## Locating a target substitution energy within palladium-doped crystals

This search determines which of 15 palladium-doped crystals reaches a substitution energy of 2.95 eV within 0.20 eV. The substitution energy is obtained with r2SCAN in the unnamed code, for one candidate per run. Earlier calculations give the following values of distance to the site's neighbours for the candidates.

```
candidate   crystal structure                      defect  mean distance to neighbours (Å)
ZnS               zinc blende  Pd-doped, cell of 32 atoms                            2.401
Cu6PtAs                 Fm-3m  Pd-doped, cell of 32 atoms                            2.615
Pt2Si3               P6_3/mmc  Pd-doped, cell of 30 atoms                            2.541
HfCo2Sn               Heusler  Pd-doped, cell of 32 atoms                            2.766
Ru                        fcc  Pd-doped, cell of 27 atoms                            2.716
AlPt3              Cu3Au type  Pd-doped, cell of 32 atoms                            2.747
ZnO               zinc blende  Pd-doped, cell of 32 atoms                            2.153
WSi2                   I4/mmm  Pd-doped, cell of 27 atoms                            2.642
LaAlO3                   R-3c  Pd-doped, cell of 40 atoms                            2.052
CoCuSi4                  R-3m  Pd-doped, cell of 24 atoms                            2.445
MgCu2GeTe4              I-42m  Pd-doped, cell of 32 atoms                            2.628
AuSn                NiAs type  Pd-doped, cell of 32 atoms                            2.792
TiAu2                  I4/mmm  Pd-doped, cell of 27 atoms                            2.801
ZnTe              zinc blende  Pd-doped, cell of 32 atoms                            2.639
VPt3                   I4/mmm  Pd-doped, cell of 32 atoms                            2.750
```

Among palladium-doped crystals, a larger distance to the site's neighbours has mostly gone with a lower substitution energy in earlier results. The next candidate is chosen on this basis. Candidate 1: Pd-doped Ru. Calculated substitution energy: 0.24 eV. Since the value falls short of the target, the search moves to a smaller distance to the site's neighbours. Pd-doped CoCuSi4, at 2.445 Å, gives -1.08 eV. Pd-doped CoCuSi4 moves the result in the wrong direction. The rule based on distance to the site's neighbours does not hold in this case, and the search is continued. To raise the result, Pd-doped LaAlO3 is chosen, whose distance to the site's neighbours is smaller (2.052 Å). Its value is 8.77 eV. To lower the result, Pd-doped ZnS is chosen, whose distance to the site's neighbours is larger (2.401 Å). Its value is 2.94 eV. The value lies within the tolerance around the target of 2.95 eV, so this crystal is the one sought.